# Target band gap among crystals that contain indium

Task: find which of 12 crystals that contain indium has a band gap of 3.27 eV within 0.10 eV, calculating the band gap with HSE06 in VASP for one candidate at a time. Each structure was first relaxed with LDA. Candidates with their known mean atomic mass:

| candidate | structure | mean atomic mass (u) |
|---|---|---|
| YInN2 | P3m1 | 57.94 |
| Al3In3Sb5P | Cm | 88.77 |
| In2O | Pn-3m | 81.88 |
| YScInN3 | P3m1 | 48.45 |
| Ga3In2AuSb6 | P3m1 | 113.86 |
| In2Si2O7 | C2/m | 36.16 |
| Ba2GaInO4F2 | I4/mmm | 56.12 |
| AlGaIn4As6 | P3m1 | 83.79 |
| Ga5InN6 | P-3m1 | 45.62 |
| GaInBiAs | P3m1 | 117.11 |
| ScInN2 | P3m1 | 46.95 |
| AlGa2InS6 | R3 | 47.36 |

Among crystals that contain indium, a higher mean atomic mass has mostly gone with a smaller band gap in earlier results, and the choice follows this. First: Al3In3Sb5P, giving 1.40 eV. Below the target, so a lower mean atomic mass is needed: Ba2GaInO4F2, at 56.12 u, gives 3.31 eV. This is the crystal sought. The search took two runs.